**Target ionisation energy of GaP (zinc blende) and the thickness of a film with (110) faces that yields it**

The aim is to find the thickness of a film with (110) faces that brings the ionisation energy of GaP (zinc blende) to 5.647 eV, within 0.002 eV. We answer this with SCAN in GPAW 26.7.0. The crystal structures come from a prior relaxation with PBEsol. The available settings are limited to 3.8, 5.8, 7.7 and 9.6 Å.

The search begins at 7.7 Å, which gives 5.640 eV.
The value falls short of the target. To find the direction, we run a second calculation at 9.6 Å, which gives 5.595 eV.
Reversing direction, we calculate at 5.8 Å and find 5.646 eV.
The result meets the target of 5.647 eV within the tolerance, so the search stops after three runs.